Memo: minimum direct gap requirement and candidate selection among crystals of space group P-3m1 that contain bromine

Question: which of 10 crystals of space group P-3m1 that contain bromine has a minimum direct gap of 4.19 eV, within 0.10 eV? The minimum direct gap is calculated for one candidate at a time with PBEsol in VASP 6.6.1. For each candidate, the volume per atom is already known from earlier calculations:

```json
[
  {"candidate": "CsRbBr2", "volume per atom (Å³)": 43.24},
  {"candidate": "KAgBr2", "volume per atom (Å³)": 28.10},
  {"candidate": "Na2CuBr3", "volume per atom (Å³)": 22.98},
  {"candidate": "Li2CuBr3", "volume per atom (Å³)": 19.31},
  {"candidate": "Rb2CuSbBr6", "volume per atom (Å³)": 31.26},
  {"candidate": "Cs2MgCdBr6", "volume per atom (Å³)": 32.84},
  {"candidate": "CsKBr2", "volume per atom (Å³)": 40.59},
  {"candidate": "Cs3Bi2Br9", "volume per atom (Å³)": 37.98},
  {"candidate": "Sc3C2Br", "volume per atom (Å³)": 15.36},
  {"candidate": "Li6Br3N", "volume per atom (Å³)": 15.89}
]
```

Within crystals of space group P-3m1 that contain bromine, the volume per atom and the minimum direct gap have tended to rise together: those with a larger volume per atom mostly have a larger minimum direct gap. This informs the choice.

Starting with Li6Br3N gives a minimum direct gap of 2.02 eV.

Since the result falls short, Cs2MgCdBr6 is chosen for its larger volume per atom of 32.84 Å³. Result: 3.24 eV.

With the result too low, the search moves to CsRbBr2, whose volume per atom is 43.24 Å³, a larger value. It yields 4.23 eV.

At 4.23 eV, CsRbBr2 satisfies the target in three runs.